Let's find the biaxial strain in the (100) plane at which the volume per atom of Fe3Ni3Si2 (Pmmm) hits 11.083 Å³, within 0.010 Å³. We use GPAW with PBE for each run. The settings we can run are -2, -1, 0, +1 and +2 %, and those are the only ones available to us.

We begin at +2 %, which gives 11.236 Å³. The result is too high. It helps to recall that stretching a crystal usually gives it more volume. Following that, we try 0 %, which gives 11.156 Å³. Putting a straight line through the last two results puts the target at roughly -1.8 %. The closest setting is -2 %, and there we get 11.006 Å³. The linear estimate from the last two runs is about -1.0 %. We take -1 %, the nearest setting we have, which gives 11.087 Å³. This is close enough to 11.083 Å³, and we can stop after four runs.